For 10 crystals that contain titanium, the question is which one reaches a phonon-limited resistivity at 300 K of 11.2 μΩ cm within 0.7 μΩ cm. One candidate after another is calculated with PBEsol, using the unnamed plane-wave code.

The following table lists the Fermi velocity of each candidate, known from earlier calculations.

| candidate | structure | mean Fermi velocity (×10⁵ m/s) |
|---|---|---|
| TiAlNi2 | Heusler | 3.1 |
| Ti2AlC | R3m | 4.1 |
| Ti2CuW | P4/mmm | 3.3 |
| Ti2SiN | R3m | 5.3 |
| TiNbRuMo | F-43m | 4.0 |
| TiTaIrMo | F-43m | 4.8 |
| Ti2RuMo | P4/mmm | 4.9 |
| TiTaW2 | Cmm2 | 3.7 |
| TiAlAg2 | P4mm | 3.9 |
| Ti2Cu | I4/mmm | 3.2 |

Previous results show a trend within crystals that contain titanium: a higher Fermi velocity mostly goes with a lower phonon-limited resistivity at 300 K. The search uses this to choose.

For the first candidate, TiAlNi2, the phonon-limited resistivity at 300 K comes out as 45.1 μΩ cm. Since the result exceeds the target, the next candidate is Ti2SiN, with a higher Fermi velocity of 5.3 ×10⁵ m/s. Its result is 10.9 μΩ cm. The result matches the target of 11.2 μΩ cm within the tolerance, so this is the crystal that was looked for.